For NiCl2 (R-3m), the question is at which pressure the volume per atom reaches 18.00 Å³, within 0.10 Å³. Calculations with PBE+D3(BJ) in VASP answer it one run at a time. The calculations can only be carried out at a fixed set of settings, namely 0, 1.5, 3 and 4.5 GPa.

A first calculation at 0 GPa yields 19.54 Å³.

It is known that pressure lowers the volume per atom. Because the result obtained so far is too high, the next run uses 3 GPa, and it yields 17.98 Å³. The value now falls within the accepted range around the target, so the search is complete after two runs.